### Setting the pressure to match a wanted density for Co4AsC2Cl (P-6m2)

Goal of this workflow: a density of 7.166 g/cm³ (within 0.010 g/cm³) for Co4AsC2Cl (P-6m2), reached by adjusting the pressure. Each run is a PBEsol calculation in SIESTA. The settings available for a run are 0, 2, 4 and 8 GPa, and nothing in between.

Our first setting is 8 GPa, which gives 7.454 g/cm³. We know that pressure raises the density. With the current value too high, the workflow steps to 2 GPa and obtains 7.234 g/cm³.

Drawing a straight line through the last two points puts the target near 0.1 GPa. We run at 0 GPa, the closest setting we can use, and get 7.159 g/cm³. This is within the tolerance of the target, so the search stops here.